At what strain along [001] under uniaxial stress does the volume per atom of ZnAl2Se4 (I-4) reach 24.049 Å³, within 0.009 Å³? Calculations with r2SCAN in the unnamed plane-wave code answer this. Calculations can be done for -3, -2, -1 and 0 % and for no other setting.

We start at −1 % and get 24.115 Å³. Current value: too high. Because stretching a crystal usually gives it more volume, we move to −3 %. Result: 23.994 Å³. Assuming a straight line through the last two runs, the target falls at about −2.1 %. The nearest setting, −2 %, gives 24.053 Å³. This meets the target, 24.049 Å³, within the tolerance. The search took three runs.